# Finding a crystal with a chosen effective electron mass among crystals of space group P4/mmm that contain oxygen

We search 9 crystals of space group P4/mmm that contain oxygen for an effective electron mass of 0.63 mₑ, within 0.02 mₑ. Each candidate needs its own calculation. These use PBEsol in FLEUR. Structure relaxation was done separately, with r2SCAN. For each candidate, the band gap is already known from previous calculations. The table collects them.

| candidate | band gap (eV) |
|---|---|
| BaZrAl2O6 | 1.699 |
| KLaSn2O6 | 1.458 |
| LaScAl2O6 | 1.988 |
| Ba2TiPbO6 | 0.758 |
| SrMgO2 | 1.802 |
| BaCaTi2O6 | 1.805 |
| ZrAl2PbO6 | 1.760 |
| BaTiSO2 | 0.565 |
| SrTi2PbO6 | 1.882 |

Among crystals of space group P4/mmm that contain oxygen, a larger band gap mostly goes with a larger effective electron mass. This is known from earlier results. It guides the choice of candidates.

First comes BaCaTi2O6. The calculated effective electron mass is 0.56 mₑ. The result is below the target. The next candidate should have a larger band gap. We take LaScAl2O6, whose band gap is 1.988 eV. It gives 0.70 mₑ. By a straight line through the last two results, we need a band gap of about 1.897 eV. SrTi2PbO6 has 1.882 eV, the nearest value left. Its result is 0.63 mₑ. This is the crystal we were looking for. The search stops here.